# Search over pressure for a target lattice parameter a in LaCo5 (P6/mmm)

The search described below seeks the pressure at which LaCo5 (P6/mmm) has a lattice parameter a of 4.9287 Å, within 0.0080 Å, with every run done with MACE-MPA-0 in MACE 0.3.16. Runs are available at 0, 3, 6, 9 and 12 GPa and at no other settings, which means the setting in question can only be one of these.

The search begins at 0 GPa, where the result is 5.0568 Å. It is known that pressure usually shortens the lattice parameters. With the current value too high, this pointed the search toward 3 GPa, and the run there gave 5.0057 Å. The change went the right way but fell short, and a run further along, at 6 GPa, yields 4.9620 Å. Drawing a straight line through the two most recent points puts the target at roughly 8.3 GPa, and the run at 9 GPa, the nearest available setting, yields 4.9247 Å. That is close enough to 4.9287 Å to fall within the tolerance, and no further runs were needed.

For reference, the runs discussed so far are listed below in chronological order.

\begin{tabular}{lr}
\hline
pressure (GPa) & a (Å) \\
\hline
0 & 5.0568 \\
3 & 5.0057 \\
6 & 4.9620 \\
9 & 4.9247 \\
\hline
\end{tabular}